The task is to find the share of Al replaced by B at which AlN (wurtzite) has a lattice parameter a of 3.12 Å, within 0.03 Å. I use PBE in Quantum ESPRESSO for the calculations. Runs are available at 0, 25, 50, 75 and 100 % and at no other setting.

I begin with 50 %, which yields 2.86 Å. The result falls short of the target, and a single run gives no direction. I therefore try 0 %, which yields 3.13 Å. This is within the tolerance of the target, so I stop here after two runs. Exactly 3.12 Å would lie at about 1.9 %, interpolating between the runs.